# Target density of Nb5VN6 (P-6m2): scan over biaxial strain in the (11-20) plane

The task was to find the biaxial strain in the (11-20) plane at which the density of Nb5VN6 (P-6m2) reached 8.10 g/cm³, within 0.02 g/cm³. This was answered with calculations using PBE in VASP 6.6.1. Only the settings -2, -1, 0, +1 and +2 % were accessible to the calculations.

At 0 %, the first calculation gave 7.98 g/cm³.

So far the value had been too low. It is established that stretching a crystal usually lowers its density, so -2 % was chosen for the next run, and it gave 8.20 g/cm³.

The last two runs, joined by a straight line, pointed to about -1.1 %. The next run was therefore made at -1 %, the nearest available setting, and gave 8.09 g/cm³.

The value fell within the tolerance around the target of 8.10 g/cm³, which ended the search.